We search 9 crystals of space group P-3m1 for a maximum zone-centre phonon frequency without LO shift of 577.6 cm⁻¹, within 20.0 cm⁻¹, calculating one candidate after another with PET-OMat-S as implemented in UPET.

The candidates and their known mean atomic mass are as follows.

| candidate | mean atomic mass (u) |
|---|---|
| Li2MnN2 | 19.37 |
| In3Co2Ni | 86.84 |
| Al3Cu2 | 41.61 |
| In3Ag5 | 110.48 |
| Cs2MnCuI6 | 114.57 |
| YMn2Sb2 | 88.46 |
| KAgCl2 | 54.47 |
| Eu4HgSnS6 | 93.29 |
| Ga2O3 | 37.49 |

Among crystals of space group P-3m1, earlier results indicate that the mean atomic mass and the maximum zone-centre phonon frequency without LO shift tend to move in opposite directions. This is used to guide the choice.

Our first calculation, for KAgCl2, yields 168.4 cm⁻¹. With the result below the target, we try Li2MnN2, whose mean atomic mass of 19.37 u is lower. Its result is 669.8 cm⁻¹. The last result is too high, which points to a crystal with a higher mean atomic mass. For Ga2O3, with 37.49 u, we get 516.2 cm⁻¹. No untried candidate has a mean atomic mass between 19.37 u and 37.49 u, which is where the results so far and the search rule place the wanted crystal. The search therefore ends here without a hit, with Ga2O3 closest at 516.2 cm⁻¹.